### Selecting from crystals of space group Cmcm by mean nearest-neighbour distance

We look among 9 crystals of space group Cmcm for one whose mean nearest-neighbour distance equals 2.5568 Å to within 0.0400 Å. Each candidate in turn receives an r2SCAN+rVV10 calculation in the unnamed code. We know the mean atomic mass of all candidates in advance, as the table below shows.

```
candidate  mean atomic mass (u)
ScZnPd                    72.25
PbSe                     143.09
B3PN2                     15.24
Pb3TeS2                  135.55
VSi2                      35.70
CaCo2O4                   31.71
Ag2Au                    137.57
MgCo2O4                   29.45
NbSi2                     49.69
```

For crystals of space group Cmcm, previous results indicate that mean atomic mass and mean nearest-neighbour distance mostly rise together, so that a higher mean atomic mass points to a larger mean nearest-neighbour distance. This serves as a guide in the search. We take Pb3TeS2 first and obtain a mean nearest-neighbour distance of 2.9430 Å. Too high a value calls for a lower mean atomic mass. With 72.25 u, ScZnPd fits, and its calculation yields 2.6711 Å. From a linear estimate through the last two points, the target requires a mean atomic mass near 45.64 u. The nearest remaining candidate is NbSi2, at 49.69 u, which gives 2.5128 Å. After three runs, the search ends without a match. The results so far, together with the rule that guides the search, place the wanted crystal at a mean atomic mass between 49.69 u and 72.25 u, but none of the untried candidates falls in that range. The closest result belongs to NbSi2, at 2.5128 Å.